We searched 11 crystals of space group P2 for one with a band gap of 1.1 eV, to within 0.1 eV. Candidates were calculated one after the other with WC in GPAW 26.7.0. We did not relax the structures again. They had already been relaxed with PBE. The following table gives the known mean atomic mass of each candidate.

```
candidate    mean atomic mass (u)
Y2TaNbO8                    48.30
TaVMoSi6                    55.15
HfSiSnO6                    46.81
SiGeSnO6                    35.05
HfVMoSi6                    54.88
Ti2TaSi4Ge2                 59.36
HfSiGeSe6                   83.67
YTaNbAlO8                   43.14
HfTiSi2Ge2                  71.30
Hf2TiGeO8                   50.46
HfSiGeO6                    41.69
```

In earlier results for crystals of space group P2, the mean atomic mass and the band gap mostly move in opposite directions, so that a higher mean atomic mass goes with a smaller band gap. We use this to pick candidates. A first calculation for HfVMoSi6 gives 0.0 eV. The value lies below the target. A crystal with a lower mean atomic mass is therefore next: HfSiSnO6, whose mean atomic mass is 46.81 u. It gives 3.4 eV. A linear estimate from the last two results places the target near a mean atomic mass of 52.27 u. The closest remaining candidate is Hf2TiGeO8, at 50.46 u, which gives 2.9 eV. We ended the search at this point. Both the values obtained so far and the rule used to pick candidates indicate that the wanted crystal should have a mean atomic mass between 50.46 u and 54.88 u. No candidate left untried lies in this window. The nearest value came from HfVMoSi6 (0.0 eV).